At which biaxial strain in the (100) plane does the in-plane stress of AuPdSn8 (C222) reach 2.40 GPa, within 0.30 GPa? Calculations with PET-OMAD-S in UPET answer this. Values are available at -3, -1.5, +1.5 and +3 %. Other settings have no entries.

We start at +1.5 %. This gives 1.31 GPa.

The last value was too low. It is known that more stretching needs more tensile stress. The next run therefore uses +3 %, and the result is 2.38 GPa.

This matches the target of 2.40 GPa within the tolerance. The search stops after two runs.